### Finding the biaxial strain in the (110) plane that gives Ba2CaWO6 (I4/m) a chosen density

This section looks for the biaxial strain in the (110) plane that gives Ba2CaWO6 (I4/m) a density of 6.60 g/cm³, allowing a tolerance of 0.02 g/cm³. The calculations were carried out with PBE in SIESTA. It should be said that runs could only be carried out at -1.2, 0, +1.2 and +2.4 %, and no intermediate settings were considered.

The first run, at 0 %, gives 6.50 g/cm³. It is known that stretching a crystal usually lowers its density. As the result up to this point was too low, this pointed towards −1.2 %, which gave 6.61 g/cm³. This is close enough to 6.60 g/cm³ to meet the tolerance, and so the search ended. If the runs are interpolated, a value of exactly 6.60 g/cm³ would occur at roughly −1.09 %.